For BN (single layer), the band gap is to be brought to 4.77 eV, within 0.10 eV, by choosing the share of B replaced by Al. Calculations with HSE06 in Quantum ESPRESSO at different settings settle the question. The geometries were taken from an earlier relaxation with PBEsol, a method different from the one used here. Here the available settings are 0, 25, 50, 75 and 100 %, and results exist for no others.

We begin at 50 % and obtain 4.49 eV. That lies below the target. To learn which way to move, we add a run at 0 %, which gives 5.62 eV. Because the target is enclosed by the runs at 0 % and 50 %, we try 25 % between them and find 5.08 eV. No available setting meets the tolerance. The settings 25 % and 50 % are neighbours and their results bracket 4.77 eV, but both miss it by too much. The best we can offer is 50 %, which gives 4.49 eV, while linear interpolation between the two places the target at roughly 38 %.